## Search among films that contain strontium for a target band gap

Which of 8 films that contain strontium has a band gap of 0.542 eV, within 0.090 eV? I calculated the band gap with optB88-vdW in SIESTA, one candidate at a time. For each candidate, the mean nearest-neighbour distance is already known from earlier calculations. I collect these values in the following table.

| candidate | film | mean nearest-neighbour distance (Å) |
|---|---|---|
| BaSrPdO3(001) | 13 Å, Ba at the surface | 2.225 |
| SrCa2S3(001) | 9 Å, Ca at the surface | 2.898 |
| SrPdPbO3(001) | 13 Å, Pb at the surface | 2.200 |
| SrS(001) | 9 Å, Sr at the surface | 2.955 |
| Sr2PdO3(001) | 13 Å, Sr at the surface | 2.195 |
| SrCaPdO3(001) | 13 Å, Ca at the surface | 2.167 |
| Ba2SrS3(001) | 9 Å, Ba at the surface | 2.956 |
| SrPb2S3(001) | 9 Å, Pb at the surface | 2.955 |

I relied on a trend seen in earlier results for films that contain strontium: where the mean nearest-neighbour distance is larger, the band gap is mostly larger as well.

1. I started with SrPb2S3(001), which gives 0.954 eV.
2. Too high, so I looked for a smaller mean nearest-neighbour distance and took SrCa2S3(001) (2.898 Å). The result is 2.597 eV.
3. The result for SrCa2S3(001) moved away from the target, against the rule of thumb, so the mean nearest-neighbour distance is not all that counts. I continue the search. Since the result is too high, the next candidate has a smaller mean nearest-neighbour distance. I chose SrCaPdO3(001) (2.167 Å), which gives 0.508 eV.

This is the crystal sought, with a value that matches 0.542 eV within the tolerance.